Dependence of the band gap of WO3 (Pbcn) on pressure

Calculations with r2SCANh in the unnamed code were used to establish at which pressure the band gap of WO3 (Pbcn) comes to 2.86 eV, with a tolerance of 0.01 eV. Prior to these calculations, the structures had been relaxed using HSE06. No settings other than 0, 4, 8 and 12 GPa are accessible in the calculations.

The first setting tested was 4 GPa, giving 2.76 eV.

A value below the target was obtained, and one run alone gives no direction, so 0 GPa was tried next, with the result 2.62 eV.

Joining the last two results by a straight line puts the target at roughly 6.9 GPa. At 8 GPa, the nearest available setting, the result was 2.79 eV.

From a straight line through the last two points, the target is expected at approximately 11.3 GPa, so the nearest available setting, 12 GPa, was used next, giving 2.86 eV.

This is within the tolerance of the target, and the search was ended after four runs.